The question was at which share of Se replaced by Te the formation energy of Zn2CdSe3 (P3m1) reaches -0.60 eV/atom, to within 0.01 eV/atom. I've tried to answer it with PET-OMat-S+D3(BJ) calculations in UPET 0.3.1. Bear in mind that the only settings available for runs are 0, 33.3, 66.7 and 100 %.

A first calculation at 66.7 % came out at -0.41 eV/atom. That is above the target. To see which way the value moves, a second run was needed, and at 33.3 % it gave -0.51 eV/atom.

A linear estimate from the last two points puts the target at roughly 3 %, so the next run was at 0 %, the closest available setting, giving -0.60 eV/atom. That falls within the tolerance, so no further runs were needed.